Determination of the biaxial strain in the (110) plane at which Cs2YAgF6 (Fm-3m) attains a specified minimum direct gap

A value of the biaxial strain in the (110) plane is sought for which Cs2YAgF6 (Fm-3m) has a minimum direct gap of 4.050 eV, within 0.004 eV. The minimum direct gap is calculated with r2SCAN using the unnamed plane-wave code. Runs are limited to the following settings: 0, +1.5, +3 and +4.5 %.

The first run, at 0 %, gives 4.122 eV. The first run was made at an extreme of the available settings, and the value obtained was too high. Only the settings on one side therefore remain, and +1.5 % is taken next. It gives 4.077 eV.

From a straight line through the two latest points, the target is expected at about +2.4 %. A run at +3 %, the nearest possible setting, gives 4.050 eV. The result agrees with the target, 4.050 eV, to within the tolerance. The search is therefore stopped.

All runs are summarised in the following table, in chronological order.

```
strain (%)  minimum direct gap (eV)
0                             4.122
1.5                           4.077
3                             4.050
```